The aim of this part of the work was to locate the share of P replaced by As for which the transverse speed of sound of Al3In2P5 (Imm2) equals 2.484 km/s within a tolerance of 0.020 km/s. The calculations were carried out with MACE-MPA-0 in MACE. Since runs are possible only at 40, 60, 80 and 100 %, the answer is restricted to these values.

The first calculation, at 80 %, gives 2.643 km/s. The result lies above the target. Because one run alone does not indicate the direction of change, we carried out a second calculation at 40 %, which yields 2.985 km/s. The straight line defined by the last two results crosses the target at approximately 99 %, so the next run was made at 100 %, the nearest available setting. It yields 2.490 km/s. The result is thus within the tolerance, and the search concluded after three runs in total.

The table below lists all of the runs described above in the order in which they were performed.

```
share replaced (%)  transverse speed of sound (km/s)
80                                             2.643
40                                             2.985
100                                            2.490
```